### Finding the right pressure for a chosen lattice parameter a in Si4Ge4SnC (R3m)

We look for the pressure that gives Si4Ge4SnC (R3m) a lattice parameter a of 3.71 Å, within 0.01 Å. Each run is a PET-OMat-S calculation in UPET 0.3.1. Runs were possible at a fixed set of settings only. These were 0, 3, 6 and 9 GPa.

A first calculation at 3 GPa gives 3.81 Å. The search tries 6 GPa next and gets 3.76 Å. The reason for this choice is simple. The value was too high, and pressure usually shortens the lattice parameters.

A linear estimate from the last two results points to about 9.0 GPa. We run the closest setting, 9 GPa, and get 3.71 Å. That meets the target of 3.71 Å, so the search is over.

The table below lists every run described above, in the order they were made.

\begin{tabular}{lr}
\hline
pressure (GPa) & a (Å) \\
\hline
3 & 3.81 \\
6 & 3.76 \\
9 & 3.71 \\
\hline
\end{tabular}